Exercise: tuning the volume per atom of Lu2TlAg (Heusler) through the pressure

The task is to find the pressure that brings the volume per atom of Lu2TlAg (Heusler) to 23.181 Å³, within 0.080 Å³. Each run is a calculation with r2SCAN in VASP 6.6.1. The allowed settings are 0, 1.5, 3, 4.5 and 6 GPa, and no others.

The first run is at 0 GPa. It gives 23.826 Å³. The value so far is too high. We know that pressure lowers the volume per atom. This tells us which side to search. The next setting is 3 GPa, and it gives 22.955 Å³. The target lies between the results at 0 GPa and 3 GPa. So we try 1.5 GPa, which lies between them. It gives 23.365 Å³. The settings 1.5 GPa and 3 GPa are neighbours. The target 23.181 Å³ lies between their results. Neither result is within the tolerance, however. The closer of the two is 1.5 GPa, with 23.365 Å³. A straight line between the two results reaches the target at about 2.2 GPa.